Calculations with PBE+D3(BJ) in VASP are used to find a suitable biaxial strain in the (0001) plane for WSeS (P-3m1). The target is a density of 8.79 g/cm³. The tolerance is 0.03 g/cm³. Calculations are restricted to the settings -2.4, -1.2, 0, +1.2 and +2.4 %.

The starting setting is −1.2 %. The calculated value there is 8.94 g/cm³. The value so far is too high. Since stretching a crystal usually lowers its density, the next setting is taken from the side this points to. That setting is 0 %. It gives 8.77 g/cm³. The result matches the target of 8.79 g/cm³ within the tolerance. No further runs are needed.